# Which of the films that contain potassium has the wanted ionisation energy

We search among 11 films that contain potassium for one with an ionisation energy of 6.90 eV within 0.20 eV, computing one candidate after the other with HSE06 in VASP 6.6.1. A relaxation with PBE provides the crystal structures used here.

Earlier calculations give the band gap of each candidate, as the following table lists.

```
candidate       crystal structure                    film  band gap (eV)
K2BrCl(11-20)                R-3m                   9.2 Å          5.109
K4BeAsP(11-20)                R3m                  14.2 Å          0.950
KNa2F3(001)                     –  8 Å, Na at the surface          6.614
KYS2(11-20)                  R-3m                   4.1 Å          4.014
K2PdAs2(100)                 Cmcm                   6.6 Å          1.335
K2IBr(110)                 P4/mmm                  14.8 Å          4.300
K6BrCl5(110)                 P2/m                  11.8 Å          4.498
K2SiF6(110)                     –  12 Å, F at the surface          8.733
KScBr4(010)                  Cmmm                  10.6 Å          3.904
KCaCO3F(11-20)              P-6m2                  10.3 Å          5.535
K2HCl(11-20)                 R-3m                   8.6 Å          3.767
```

To choose candidates, we use a trend from earlier results: among films that contain potassium, a larger band gap mostly comes with a higher ionisation energy.

1. A first calculation for KNa2F3(001) yields 8.16 eV.
2. Too high, so we turn to a smaller band gap and pick K2BrCl(11-20) (5.109 eV). The result is 6.54 eV.
3. A linear estimate from the last two results suggests a band gap of roughly 5.443 eV. The closest remaining candidate is KCaCO3F(11-20) (5.535 eV), which yields 6.98 eV.

With this the target 6.90 eV is reached, and this crystal is our answer. The search uses three runs.